The aim here is to find the biaxial strain in the plane normal to [111] at which HfN (rock salt) has a shortest interatomic distance of 2.234 Å, give or take 0.001 Å. Each run uses LDA in the unnamed plane-wave code. For this, the options are -1.25, -0.83, -0.42, 0, +0.42 and +0.83 %, with nothing outside that list.

At -1.25 %, the first result is 2.224 Å. 0 % comes next, because the value is too low and stretching a crystal usually moves its atoms apart. This run gives 2.234 Å. This result is within tolerance, and the search is done.